Which of these 10 aluminium-doped crystals has a substitution energy of 0.831 eV, within 0.100 eV? To find out, we calculate the substitution energy candidate by candidate, with PBEsol in the unnamed code.

From earlier calculations, the change in volume per atom of each candidate is already known. The values are listed below.

```json
[
  {"candidate": "ZrTiSi2Ge2", "crystal structure": "C2", "defect": "Al-doped, cell of 36 atoms", "change in volume (%)": 0.549},
  {"candidate": "CdCu2SnSe4", "crystal structure": "I-42m", "defect": "Al-doped, cell of 32 atoms", "change in volume (%)": -1.761},
  {"candidate": "Mo3Sn", "crystal structure": "Pm-3n", "defect": "Al-doped, cell of 32 atoms", "change in volume (%)": -0.978},
  {"candidate": "FeCo2Si", "crystal structure": "Heusler", "defect": "Al-doped, cell of 32 atoms", "change in volume (%)": 1.069},
  {"candidate": "Co2B", "crystal structure": "I4/mcm", "defect": "Al-doped, cell of 24 atoms", "change in volume (%)": 4.596},
  {"candidate": "Sr2Ni2SiGe", "crystal structure": "Pmm2", "defect": "Al-doped, cell of 24 atoms", "change in volume (%)": 0.691},
  {"candidate": "CsGeBr3", "crystal structure": "R3m", "defect": "Al-doped, cell of 35 atoms", "change in volume (%)": -1.881},
  {"candidate": "InTe", "crystal structure": "rock salt", "defect": "Al-doped, cell of 32 atoms", "change in volume (%)": -0.862},
  {"candidate": "CoNi3Si4", "crystal structure": "Pm", "defect": "Al-doped, +2% biaxial strain in the (100) plane, cell of 32 atoms", "change in volume (%)": 1.217},
  {"candidate": "Pt4Si3Ge", "crystal structure": "Pm", "defect": "Al-doped, cell of 32 atoms", "change in volume (%)": 0.175}
]
```

Earlier results for aluminium-doped crystals show that those with a larger change in volume per atom mostly have a higher substitution energy. We use this to guide the choice of candidates.

We begin with Al-doped InTe, which gives 0.162 eV. We are below the target, and a crystal with a larger change in volume per atom comes next: Al-doped Pt4Si3Ge, at 0.175 %. Its result is −0.806 eV. This result for Al-doped Pt4Si3Ge lies further from the target, which the rule of thumb did not predict. So the change in volume per atom is only part of the picture, and we carry on. Since the value is too low, the next candidate should have a larger change in volume per atom. We take Al-doped CoNi3Si4, with 1.217 %, which gives 2.129 eV. The last two results give a linear estimate. The target should lie at a change in volume per atom of about 0.756 %. Among those left, Al-doped Sr2Ni2SiGe is closest at 0.691 %. It yields 0.888 eV. The result lies within the tolerance, which makes this the crystal sought. No further candidates need to be checked.